# Searching films that contain gallium for a target minimum direct gap

Which of 11 films that contain gallium has a minimum direct gap of 1.6 eV, within 0.1 eV? We calculate the minimum direct gap for one candidate at a time, with PBEsol in VASP 6.6.1. Past calculations have worked out the mean nearest-neighbour distance for each of these crystals. The table below collects them.

```
candidate          crystal structure    film  mean nearest-neighbour distance (Å)
GaN(110)                 zinc blende   4.8 Å                               1.8720
GaInSbN(11-20)                  P3m1   3.9 Å                               2.0831
AlGa4Sb5(11-20)                  R3m   8.7 Å                               2.6439
Ga3In2As4P(11-20)                R3m   6.1 Å                               2.4494
Al2GaAs2P(11-20)                P3m1   5.9 Å                               2.3937
Ga3In2As5(11-20)                 R3m   6.2 Å                               2.4991
GaIn2SbAs2(010)                 Imm2  19.3 Å                               2.5505
GaAlAs2(110)                  Pmn2_1  10.8 Å                               2.4795
ScAl2GaO6(10-10)               P-3m1   8.2 Å                               1.8610
AlGa2SbAs2(100)                 Imm2   8.3 Å                               2.4810
GaAgO2(11-20)                   R-3m   9.0 Å                               1.9566
```

Earlier results give a useful hint, at least for films that contain gallium. The mean nearest-neighbour distances and minimum direct gaps mostly move in opposite directions. So a candidate with a larger mean nearest-neighbour distance likely has a smaller minimum direct gap.

The search begins with Ga3In2As4P(11-20). The calculation gives 0.6 eV.

That falls short. Next is GaAgO2(11-20), whose mean nearest-neighbour distance is smaller at 1.9566 Å. The calculation yields 0.7 eV.

Too low. ScAl2GaO6(10-10) has a smaller mean nearest-neighbour distance, namely 1.8610 Å, so it comes next. It gives 2.4 eV.

Draw a straight line through the last two points. It reaches the target at a mean nearest-neighbour distance of roughly 1.9060 Å. GaN(110), at 1.8720 Å, is the closest match left. It gives 1.8 eV.

The search has not found the crystal it was after. Its mean nearest-neighbour distance should be between 1.8720 Å and 1.9566 Å, judging by the results so far and by the rule that steered the search. None of the candidates not yet tried lies there. The nearest result was for GaN(110), at 1.8 eV.